# Finding the biaxial strain in the (100) plane that gives Sn2Se3S (C2/m) a wanted strain normal to the plane

Question: at what biaxial strain in the (100) plane is the strain normal to the plane of Sn2Se3S (C2/m) equal to −1.1 %, within 0.2 %? Method: PBE+D3(BJ) calculations with VASP 6.6.1. Only the settings -2, -1, +1 and +2 % are available for runs.

A first run at −2 % gives 2.0 %. The value is too high. Since a crystal that is stretched in a plane usually gets thinner across it, the next setting to try is −1 %, which gives 1.0 %. From the last two runs, a linear estimate puts the target at about +1.1 %. At +1 %, the nearest available setting, the result is −1.2 %. This is within the tolerance, so the search stops here.